Using GPAW 26.7.0 with HSE06@PBE, we search for the biaxial strain in the (0001) plane at which the minimum direct gap of Si3GeO8 (P321) comes to 6.543 eV within 0.006 eV. All calculations start from structures that had already been relaxed with PBEsol. Runs can be carried out at -2, -1, 0, +1 and +2 % but not in between or beyond these settings.

The first run, at +1 %, gives 6.468 eV.

Since the result is too low and the direction is not yet known, a second run at −1 % is needed. It yields 6.525 eV.

A linear estimate from the last two results puts the target near −1.6 %. We therefore run at −2 %, the closest available setting, and obtain 6.544 eV.

This meets the tolerance, and the search ends here, having taken three runs in total.